Problem: at which pressure does the lattice parameter c of ScNbO4 (P-4m2) reach 5.005 Å, to within 0.007 Å? This is answered by calculations with PBEsol in GPAW. We may carry out runs at 0, 3, 6 and 12 GPa and at no intermediate or additional settings.

A first calculation at 0 GPa yields 5.151 Å. So far the result is too high, and pressure usually shortens the lattice parameters. This points to 3 GPa, where we obtain 5.109 Å. Linearly, the target would lie at about 10.4 GPa. The closest setting available is 12 GPa. It gives 5.007 Å. This falls within the tolerance, which ends the search.